Which pressure gives MgO (rock salt) the wanted band gap

Using r2SCAN in Quantum ESPRESSO 7.5, I searched for the pressure at which MgO (rock salt) has a band gap of 5.711 eV, to within 0.030 eV. Before these calculations I relaxed the structures with PBEsol. The available runs cover 0, 3, 6 and 12 GPa and nothing in between.

I start at 0 GPa and get 5.540 eV.

My first run used a setting at one end of the available range, and the value came out too low. That left only the settings on one side. I ran 3 GPa next, and it gave 5.725 eV.

That is close enough, so no further runs were needed.